**Finding the right biaxial strain in the (001) plane for a chosen mean nearest-neighbour distance in VMo3C2 (Pc)**

At which biaxial strain in the (001) plane does the mean nearest-neighbour distance of VMo3C2 (Pc) reach 2.0512 Å, to within 0.0010 Å? Calculations with PET-OMAD-S in UPET can answer that. Not every setting is open to calculation. Runs can be carried out at -2, -1, 0, +1 and +2 % only.

The first run, at -2 %, gives 2.0370 Å. It is well established that stretching a crystal usually moves its atoms apart. Given that the current value is too low, -1 % is the natural next choice, and it yields 2.0455 Å. By a linear estimate from the last two runs, the target lies near -0.3 %. The run at 0 %, the nearest setting available, gives 2.0508 Å. With that, the target of 2.0512 Å is met within the tolerance after three runs.